Finding among crystals that contain indium a crystal with a target volume per atom

Out of 12 crystals that contain indium, the aim was to find one with a volume per atom of 14.47 Å³, allowing 0.70 Å³. Candidates were calculated one after another with rVV10 in Quantum ESPRESSO. Before any runs were made, the mean atomic mass of every candidate was available, and the table listed it.

| candidate | structure | mean atomic mass (u) |
|---|---|---|
| In2AsP | P-4m2 | 83.9 |
| In2Bi2Te5S | Pm | 131.8 |
| In3GeSbSe7 | P3m1 | 91.0 |
| ScInN2 | R-3m | 46.9 |
| InP | zinc blende | 72.9 |
| InP | R-3m | 72.9 |
| In2PN | P-6m2 | 68.7 |
| InCuO2 | P6_3/mmc | 52.6 |
| InHgB2C2 | P-3m1 | 60.2 |
| In2Bi2Te3S3 | Pm | 112.7 |
| InBiS3 | R3m | 84.0 |
| InB2PN2 | Cm | 32.6 |

Among crystals that contain indium, earlier results showed that the volume per atom was mostly larger where the mean atomic mass was higher. The search followed this trend.

The search started with In2Bi2Te3S3. Its volume per atom was 29.83 Å³. Being too high, the result led to the choice of ScInN2, a crystal with a lower mean atomic mass of 46.9 u, which yielded 12.44 Å³. Treating the last two results as lying on a straight line suggested a mean atomic mass of about 54.6 u, so InCuO2, with 52.6 u, was calculated next, yielding 14.28 Å³. The result was within the tolerance of the target, which identified this crystal as the one sought.